I am looking for a crystal among 13 crystals of two elements whose band gap is 1.908 eV, give or take 0.100 eV. Each candidate is calculated separately with PBE+D4 in CP2K. Structural relaxation was done separately, with PBE+D3(BJ), before the calculations reported here. I start from the mean atomic mass, which is available for all candidates:

| candidate | structure | mean atomic mass (u) |
|---|---|---|
| In3Au | P6_3/mmc | 135.36 |
| Bi2O3 | Pccn | 93.19 |
| BiSe | zinc blende | 143.98 |
| P2O3 | Pccn | 21.99 |
| CuCl2 | C2/m | 44.82 |
| LiC12 | P6/mmm | 11.62 |
| Sb2O3 | Pccn | 58.30 |
| Tl2O | R-3m | 141.59 |
| Ga3Au | P6_3/mmc | 101.53 |
| AlCl3 | C2/m | 33.33 |
| AuHg3 | P6_3/mmc | 199.69 |
| BiSe | P2_1/c | 143.98 |
| As2O3 | Pccn | 39.57 |

Earlier results for crystals of two elements show that those with a higher mean atomic mass mostly have a smaller band gap. This relation guides the choice among the candidates.

1. For BiSe (zinc blende), the first candidate, I get 0.000 eV.
2. The value lies below the target, which points to a lower mean atomic mass. The next candidate is Sb2O3, with 58.30 u, and it yields 1.888 eV.

This crystal meets the criterion, so I stopped after two runs.